Which of 8 crystals that contain ruthenium has a density of 10.5 g/cm³, within 0.3 g/cm³? The density is calculated for one candidate at a time with PBEsol+D4 in GPAW. The following table lists the candidates with their mean atomic mass, which is known beforehand.

```
candidate   structure  mean atomic mass (u)
RuSi        CsCl type                  64.6
NbRu        CsCl type                  97.0
NbRu             Cmmm                  97.0
TaRu           P4/mmm                 141.0
Ta3Ru           Fm-3m                 161.0
NbRu3      Cu3Au type                  99.0
AlRu        CsCl type                  64.0
TaRu        CsCl type                 141.0
```

For crystals that contain ruthenium, earlier results suggest that the mean atomic mass and the density mostly rise together. Candidates with a higher mean atomic mass are therefore expected to have a higher density.

We start with AlRu. Its density comes out as 8.2 g/cm³. The result lies below the target, which points to a higher mean atomic mass. The next candidate is NbRu (CsCl type), with 97.0 u, and it gives 10.5 g/cm³. The result matches the target of 10.5 g/cm³ within the tolerance, and this crystal is the one sought. The search ends after two runs.